# Search over biaxial strain in the (001) plane for a target mean nearest-neighbour distance of AlGa2As2N (I-4m2)

The aim was to find the biaxial strain in the (001) plane that brings the mean nearest-neighbour distance of AlGa2As2N (I-4m2) to 2.2386 Å, within 0.0010 Å. I calculated it with PBEsol in VASP. The answer has to come from runs at -1, 0, +1 and +2 %, as I cannot run at any other setting.

A first calculation at 0 % gives 2.2467 Å.

The current value is too high. From physics, stretching a crystal usually moves its atoms apart. The next setting is therefore −1 %, and there the value is 2.2383 Å. With this result the search is finished, after two runs in total.